My aim in this section is to find the share of Na replaced by Li at which Na2CO3 (C2/m) attains a mean nearest-neighbour distance of 1.5689 Å, to within 0.0070 Å. The calculations were done with PBE, using the unnamed code. Calculations are available only at the following settings: 0, 25, 50, 75 and 100 %.

I started the search at 0 %, where the value comes out as 1.6914 Å. I began at one end of the range of settings, and the result there was too high. All remaining candidates lie on the opposite side, so the second run uses 50 %. It gives 1.5918 Å. The last step went in the right direction but not far enough, so I moved further, to 75 %. This gives 1.5553 Å. The search ends without a setting that satisfies the tolerance. I find the target of 1.5689 Å enclosed by the results of the neighbouring settings 50 % and 75 %, yet both miss it by too much. The closest result is 1.5553 Å, for 75 %. Interpolating linearly between the two, I estimate that the target would be reached at about 66 %.